We seek the pressure for which the density of SnPbTeSe (R3m) equals 8.09 g/cm³ within 0.02 g/cm³. The calculations are done with LDA using GPAW. Calculations could be carried out at 0, 1, 2 and 3 GPa and at no other settings.

Run one is at 0 GPa, with a result of 7.70 g/cm³. The result so far is too low. It is known that pressure raises the density. The next run therefore uses 2 GPa. It gives 7.97 g/cm³. By a linear estimate, the target lies at roughly 2.9 GPa. The run is made at 3 GPa, the nearest available setting. It returns 8.09 g/cm³. This value meets the target of 8.09 g/cm³ within the tolerance. The search is complete.